We want the change in volume per atom of SiC2N4 (Pn-3m) to be -1.0 %, give or take 0.1 %. The setting we change is the pressure. Each run is a PBEsol calculation in SIESTA 5.4.2. Keep the available settings in mind. They are 1, 2, 3 and 4 GPa, and nothing in between.

First run: at 3 GPa, we get -2.8 %. The result is too low. To see which way to go, we need a second run. At 2 GPa we get -1.9 %. A straight line through the last two points meets the target at roughly 1.0 GPa. So we try 1 GPa next. The result is -1.0 %. The search ends here, after three runs, since this result meets the target within the tolerance.